We looked for the pressure that brings the minimum direct gap of Cu2HgSiS4 (I-42m) to 0.44 eV, with a tolerance of 0.02 eV, using WC in GPAW. Before these calculations, the crystal structures had been relaxed with HSE06. The runs were limited to 0, 2, 4, 6 and 8 GPa, so no other settings were available to us.

At 0 GPa, the result is 0.36 eV. The value from the first run, at the extreme setting, was too low. With only one direction left to go, we moved on to 2 GPa. This run gave 0.45 eV. We stopped here, since this result is within the tolerance. In total the search took two runs. Interpolated from our runs, the setting for exactly 0.44 eV is about 1.78 GPa.